Matching a target band gap within crystals that contain indium

This section searches 11 crystals that contain indium for a band gap of 0.24 eV, with a tolerance of 0.06 eV. The band gap is calculated for each candidate in turn, with PBE in Quantum ESPRESSO.

The mean atomic mass of each candidate is already known and is listed below:

```
candidate,mean atomic mass (u)
ScGaInN3 (I4mm),45.3
Ga2InBiO6 (R3),55.9
In3Au7 (C2),172.3
Y2In3BN6 (Cm),51.4
In4Au (Ccce),131.2
AlIn2P3 (P3m1),58.3
Al2Ga3In3Sb8 (P3m1),98.9
ScInN2 (P4/nmm),46.9
Sc3GaIn2N6 (R3),43.2
YAlIn2N4 (I-42m),50.2
In6AsP5 (Cm),76.6
```

Earlier results for crystals that contain indium show that those with a higher mean atomic mass mostly have a smaller band gap. This guides the choice of the next candidate.

For the first candidate, In4Au, the result is 0.00 eV.

The result is below the target. The next candidate, Al2Ga3In3Sb8, has a lower mean atomic mass of 98.9 u and gives 0.00 eV.

Too low, so In6AsP5 is tried next, with a lower mean atomic mass of 76.6 u. Its result is 0.25 eV.

This crystal is the one that was looked for, so the search ends after three runs.